The question here is which of 14 crystals that contain silver has an effective electron mass of 0.191 mₑ, within 0.009 mₑ. We calculate the effective electron mass for one candidate at a time with HSE06 in VASP 6.6.1. We start from the band gap of the candidates, which earlier calculations have already provided.

| candidate | band gap (eV) |
|---|---|
| GaAgHg2Se4 (I-42m) | 0.58 |
| In2Ag2TeSe3 (C2) | 0.96 |
| CdCuAgSiSe4 (I-4) | 1.43 |
| Zn2GaAgS4 (I-42m) | 2.69 |
| Mg2GaAgS4 (I-42m) | 3.30 |
| CaAg2S2 (P-3m1) | 1.87 |
| Al2Ag2S3O (C2) | 2.99 |
| InAgO2 (R-3m) | 1.64 |
| Zn2GaAgSe4 (I-42m) | 1.80 |
| GaAgHg2S4 (I-42m) | 1.22 |
| InCdAgSiSe4 (I-4) | 1.04 |
| AlGa3Ag4Te8 (C2) | 1.35 |
| LiCdAgSiSe4 (I-4) | 2.11 |
| Zn4AlGaAg2Se8 (Amm2) | 1.97 |

In earlier results for crystals that contain silver, the crystals with a larger effective electron mass were mostly the ones with a larger band gap, so we use the band gap to guide the search. The first candidate is Mg2GaAgS4, and its effective electron mass comes out as 0.237 mₑ. Too high, so the next candidate should have a smaller band gap. We take Al2Ag2S3O (2.99 eV) and get 0.297 mₑ. The result for Al2Ag2S3O went the wrong way, so the band gap alone does not decide it. We continue with the search. To bring the value down, we choose a crystal with a smaller band gap, namely LiCdAgSiSe4 (2.11 eV). The result is 0.195 mₑ. The result falls inside the tolerance, so this crystal is the one we were after.